The aim is the share of Hg replaced by Cd at which HgTe (zinc blende) has a volume per atom of 33.70 Å³ (tolerance 0.01 Å³). Runs were done with Stillinger-Weber in LAMMPS 22 Jul 2025. The setting can only take the values 0, 25, 50, 75 and 100 %.

First run, at 100 %: 33.98 Å³.

Result of the first run is too high, and it was taken at the outermost setting. The search therefore continues on the only side left, with 75 %, giving 33.91 Å³.

From a linear estimate the target lies at about 0 %, so next is 0 %, the closest available. It gives 33.70 Å³.

The target was 33.70 Å³, and this result is within the tolerance, which ends the search.